Screening crystals that contain tantalum for a target volume per atom

This study searches among 10 crystals that contain tantalum for one with a volume per atom of 14.939 Å³, to within 0.300 Å³, calculating candidates one by one with PET-OMAD-S+D3(BJ) in UPET.

The mean atomic mass is already known for each candidate and is listed in the following table.

| candidate | structure | mean atomic mass (u) |
|---|---|---|
| ScTaVAlO8 | I-4 | 35.99 |
| TaNb3P4 | Cc | 72.95 |
| LiTaO3 | R3c | 47.18 |
| NaTaSeS | P-6m2 | 78.74 |
| La2TaSbO8 | Cm | 59.04 |
| Ta3N5 | Cmcm | 76.61 |
| CaTa2O6 | P4_2/mnm | 55.33 |
| TaBiO4 | I4_1/amd | 75.65 |
| TaAs2 | C2/m | 110.26 |
| Ta3N5 | Imm2 | 76.61 |

Among crystals that contain tantalum, a higher mean atomic mass has mostly gone together with a larger volume per atom in earlier results, and the search uses this as a guide.

The search starts with ScTaVAlO8. Its calculated volume per atom is 9.709 Å³. To raise the value toward the target, we move to a higher mean atomic mass with TaBiO4, whose mean atomic mass is 75.65 u. Its result is 15.352 Å³. A straight line through the last two results puts the target at a mean atomic mass of about 72.75 u. Of the crystals left, TaNb3P4 comes nearest (72.95 u), and it gives 15.014 Å³. This crystal is therefore the one that was looked for, and the search ends here.